This workflow searches for the biaxial strain in the (11-20) plane that brings the strain normal to the plane of WMo6C7 (P-6m2) to -0.85 % (tolerance 0.10 %). Each run is an r2SCAN calculation in VASP. The permitted settings are fixed at -1.6, -0.8, +0.8 and +1.6 %, and no other values can be requested.

We start at +0.8 %, which gives -0.47 %. Because a crystal that is stretched in a plane usually gets thinner across it and the current value is too high, the workflow selects +1.6 % as the next setting. It returns -0.87 %. The result is close enough to -0.85 %, and the search stops here after two runs. An interpolation between the runs puts the exact target of -0.85 % at roughly +1.560 %.